The pressure required for the minimum direct gap of H5C9SClO (P-1) to reach 1.166 eV, within a tolerance of 0.004 eV, is located by a series of rVV10 runs in VASP. The accessible settings were limited to 0, 0.5, 1 and 2 GPa, and no intermediate values were considered.

A value of 1.225 eV results from the initial calculation at 0.5 GPa.
A value above the target is obtained, so a second point is required to establish the trend. At 1 GPa, 1.196 eV results.
From a straight line through the two most recent results, the target is expected at about 1.52 GPa. At 2 GPa, the nearest available setting, 1.166 eV is obtained.
With this value, the target of 1.166 eV is reached within the tolerance after three runs, and the search was stopped.

The calculations described above are collected below, ordered as they were performed.

| pressure (GPa) | minimum direct gap (eV) |
|---|---|
| 0.5 | 1.225 |
| 1 | 1.196 |
| 2 | 1.166 |